The aim here is to find the pressure for which ZrAl2PbO6 (I-42m) has a band gap of 1.65 eV, to within 0.02 eV. Calculations were carried out with Quantum ESPRESSO 7.5 at the PBEsol level. Runs are available at 0, 5, 10, 15 and 20 GPa and at no other settings.

The first run, at 0 GPa, gives 1.96 eV.
Since the first run was made at an extreme setting and the value obtained was too high, the remaining settings all lie on one side. Of these, 10 GPa is the next, and it gives 1.75 eV.
From the last two runs, a linear estimate puts the target at approximately 14.8 GPa. At 15 GPa, the closest available setting, the value is 1.65 eV.
As this falls within the tolerance, the search stops, having taken three runs in total.